# Finding the biaxial strain in the (11-20) plane that gives LiTiS2 (P-3m1) a desired mean nearest-neighbour distance

The question here is at which biaxial strain in the (11-20) plane the mean nearest-neighbour distance of LiTiS2 (P-3m1) reaches 2.4949 Å, within 0.0010 Å. Calculations with r2SCAN in the unnamed plane-wave code are used to answer it. Calculations are available only at the following settings: -0.8, 0, +0.8 and +1.6 %.

The search opens with a run at +0.8 %, which gives 2.4984 Å. With the result too high, we can rely on a simple physical fact: stretching a crystal usually moves its atoms apart. The setting that this suggests next is −0.8 %, and it gives 2.4796 Å. With the target enclosed by the results at −0.8 % and +0.8 %, we choose 0 % between them and obtain 2.4928 Å. No available setting reaches the target of 2.4949 Å within the tolerance. The neighbouring settings 0 % and +0.8 % give results on either side of the target, but both fall outside it. The closest is 0 %, with 2.4928 Å. A straight line between the two results would reach the target at about +0.30 %.